**Finding the pressure that gives Mg3ZnO4 (R-3m) a target mean nearest-neighbour distance**

Here we search for the pressure that brings the mean nearest-neighbour distance of Mg3ZnO4 (R-3m) to 2.0718 Å within 0.0020 Å, using PBEsol in VASP. Our choice is restricted to 0, 3, 6 and 9 GPa, because these are the only settings at which a run can be done.

At 0 GPa, the starting point, the result is 2.1058 Å. The current value is too high, and since pressure usually brings the atoms closer together, we choose 3 GPa for the next run. It yields 2.0935 Å. A linear estimate from the last two runs puts the target near 8.3 GPa. We run at 9 GPa, the closest available setting, and get 2.0716 Å. This is close enough to 2.0718 Å, so the search is complete after three runs.